**Crystals of space group P2/m: selection of a candidate by Young's modulus**

This search examines 9 crystals of space group P2/m for a Young's modulus of 37.7 GPa, with a tolerance of 6.0 GPa. Each candidate is calculated individually with MACE-MPA-0, using MACE.

Earlier calculations provide the volume per atom for every candidate, as given in the following table.

<table>
<tr><th>candidate</th><th>volume per atom (Å³)</th></tr>
<tr><td>Mg8ZnCdO10</td><td>10.11</td></tr>
<tr><td>ZnHgPb6Se8</td><td>30.17</td></tr>
<tr><td>Zn2GaAgO4</td><td>11.81</td></tr>
<tr><td>RbLaMg4As4</td><td>26.13</td></tr>
<tr><td>MgCoPt2O4</td><td>11.14</td></tr>
<tr><td>Zr2Ti2Al3Ga</td><td>17.63</td></tr>
<tr><td>Fe3WSb4</td><td>18.66</td></tr>
<tr><td>SrLi8MgB4O12</td><td>10.25</td></tr>
<tr><td>ZrTiV2N4</td><td>9.73</td></tr>
</table>

For crystals of space group P2/m, earlier results indicate that the Young's modulus is mostly lower where the volume per atom is larger. This trend is used to choose the next candidate. Starting with SrLi8MgB4O12, one obtains a Young's modulus of 90.0 GPa. Since the result is too high, the search moves to a larger volume per atom. The candidate Zr2Ti2Al3Ga, whose volume per atom is 17.63 Å³, gives 155.5 GPa. The value obtained for Zr2Ti2Al3Ga runs counter to the rule of thumb and lies further from the target. Other influences besides the volume per atom are thus at work, and the search goes on. Since the result is too high, the search moves to a larger volume per atom. The candidate ZnHgPb6Se8, whose volume per atom is 30.17 Å³, gives 36.7 GPa. This crystal therefore meets the target of 37.7 GPa, and the search concludes after three runs.